**Biaxial strain in the (001) plane as a handle on the volume per atom of SiC (zinc blende)**

In this exercise, the biaxial strain in the (001) plane is varied until the volume per atom of SiC (zinc blende) lies within 0.02 Å³ of 10.36 Å³. The volume per atom is calculated with PBE in VASP 6.6.1. Keep in mind that calculations are possible at -3, -2, -1 and 0 % only.

A first calculation at -2 % yields 10.21 Å³. So far the result is too low, and it is known that stretching a crystal usually gives it more volume. The search therefore continues with 0 % and obtains 10.50 Å³. Next, a linear estimate from the last two runs gives about -1.0 %, so the run is made at -1 %. It gives 10.36 Å³. With this, the result is within the tolerance and we stop after three runs.